### The strain along [001] under uniaxial stress at which Cu2PdPtO4 (P2/m) reaches a given mean nearest-neighbour distance

The task is to find the strain along [001] under uniaxial stress at which Cu2PdPtO4 (P2/m) has a mean nearest-neighbour distance of 1.924 Å, within 0.001 Å. The runs use PBEsol in Quantum ESPRESSO. The set of possible settings is fixed. It consists of -3, -2, -1 and 0 %.

The search begins at 0 %, with a result of 1.942 Å. Because stretching a crystal usually moves its atoms apart and the current value is too high, the next setting to try is -1 %. This yields 1.941 Å.

The value moved toward the target but did not reach it. A run further on, at -3 %, gives 1.924 Å. The result is close enough to the target 1.924 Å. No further run is needed.